Finding the share of Ac replaced by La at which Ac (fcc) reaches a target lattice parameter a

The question here is the share of Ac replaced by La at which the lattice parameter a of Ac (fcc) comes to 5.48 Å, within 0.02 Å. It is answered by calculations with MACE-MPA-0 in MACE. Calculations can be done at 0, 25, 50, 87.5 and 100 % and at no other setting.

The search begins at 0 %, with a result of 5.65 Å.

A value that is too high at the outermost setting leaves a single direction open. The search therefore continues with 25 % and obtains 5.57 Å.

A straight line through the last two runs reaches the target at about 53 %. The nearest setting available is 50 %, which gives 5.48 Å.

The result lies close enough to 5.48 Å, so the search stops after three runs.